### Picking a crystal from crystals of space group P4mm to match a set formation energy

Here I look among 13 crystals of space group P4mm for one with a formation energy of -1.731 eV/atom within 0.100 eV/atom, calculating each candidate in turn with r2SCAN in GPAW. I use the known mean atomic mass of the candidates, given in the following table.

| candidate | mean atomic mass (u) |
|---|---|
| NbInAg2O5 | 55.9 |
| Ba3ZrTi2Se9 | 87.3 |
| InAg | 111.3 |
| WMoS6 | 59.0 |
| ZrSnO3 | 51.6 |
| WTeO6 | 50.9 |
| WMoSe6 | 94.2 |
| BaSrTaSnO6 | 62.1 |
| NbAlRhRu | 81.0 |
| WMoO6 | 47.0 |
| CsTlICl | 124.9 |
| SrHfSb2S2 | 95.6 |
| Fe5Co2Ni2Pt | 71.0 |

In earlier results for crystals of space group P4mm, the formation energy is mostly higher when the mean atomic mass is higher. This tells me which candidate to try. First I calculate BaSrTaSnO6: -2.768 eV/atom. Since that falls short, I pick Ba3ZrTi2Se9, with the higher mean atomic mass of 87.3 u. Its result is -1.725 eV/atom. The result is within the tolerance, so this is the crystal I wanted.